# Crystals that contain zinc: search for a prescribed minimum direct gap

This section describes a search among 10 crystals that contain zinc for one whose minimum direct gap equals 3.1 eV, within 0.1 eV. Each candidate is calculated individually with LDA in SIESTA. Values of the formation energy from earlier calculations are available for each candidate and are shown in the table below.

```
candidate	structure	formation energy (eV/atom)
ZnSn3O4	P4mm	-1.54
YZn3As2P	P-6m2	-0.20
MgZnW2O8	P2	-2.71
ZnGeO3	R-3c	-1.78
CdZnS2	P-6m2	-0.61
Zn2PbTe2Se	Imm2	-0.21
MgZnSi2O6	R3	-2.99
ZnCdSiO4	Imma	-2.06
SrZn2As2	P-3m1	-0.65
LiZnN	half-Heusler	-0.69
```

Among crystals that contain zinc, a higher formation energy has mostly been found together with a smaller minimum direct gap in earlier results, and the search is directed accordingly. Starting with ZnGeO3, the result obtained is 1.4 eV. The value lies below the target. The search therefore moves to MgZnSi2O6, whose formation energy of −2.99 eV/atom is lower, and obtains 5.1 eV. The straight line through the two latest results reaches the target at a formation energy near −2.34 eV/atom. ZnCdSiO4, whose formation energy of −2.06 eV/atom is the closest among those left, gives 1.3 eV. A linear estimate from the two most recent results puts the target near a formation energy of −2.50 eV/atom. The nearest remaining candidate is MgZnW2O8 (−2.71 eV/atom), which yields 3.1 eV. This crystal is therefore the one sought, and the search ends after four runs.